## A screen of crystals of four elements by formation energy

Out of 12 crystals of four elements, which one has a formation energy of -2.240 eV/atom (within 0.030 eV/atom)? To find out, we calculated the formation energy for the candidates one after the other, using PBEsol in GPAW 26.7.0.

Here are the volumes per atom of all the candidates, as found in earlier calculations.

| candidate | volume per atom (Å³) |
|---|---|
| ZnCd2Te2S (P3m1) | 28.6 |
| TiNbPb2O6 (P4/mmm) | 12.6 |
| Ca2Zr2Te3Se3 (Amm2) | 30.0 |
| Li2InBiS4 (C2/m) | 19.6 |
| Cd2SnTeSe2 (Immm) | 25.0 |
| CdSn3Pb2Te6 (P4/mmm) | 31.0 |
| Zr10AlSnPb6 (P-31m) | 21.9 |
| ZnAu2SnO4 (P-3m1) | 13.9 |
| BeCdSeS (Pmm2) | 20.4 |
| AuAsP2Se7 (C2) | 26.5 |
| Pd2Pt2SiGe3 (Pm) | 15.7 |
| TaReMoP3 (P-6) | 14.5 |

For crystals of four elements, a larger volume per atom usually goes along with a higher formation energy, based on earlier results. This helped us choose the next candidate.

1. We started with TaReMoP3, which gives -0.689 eV/atom.
2. The result is too high. TiNbPb2O6, with a volume per atom of 12.6 Å³, is a candidate with a smaller volume per atom, and it gives -2.227 eV/atom.

Since this is within the tolerance of the target, we can stop here.